For GeSnS4 (I-4), the lattice parameter c depends on the share of S replaced by Te. Runs with PBEsol in VASP 6.6.1 are used to find where it equals 11.470 Å, within 0.080 Å. The settings open to calculation are 0, 25, 50, 75 and 100 %.

The first run, at 75 %, gives 11.277 Å. The first result is too low. A second run at 50 % is needed to see the trend, and it gives 10.184 Å. The value moved away from the target. We therefore turn to 100 %, on the other side, which yields 11.470 Å. With this result the target is met within the tolerance. In total the search took three runs.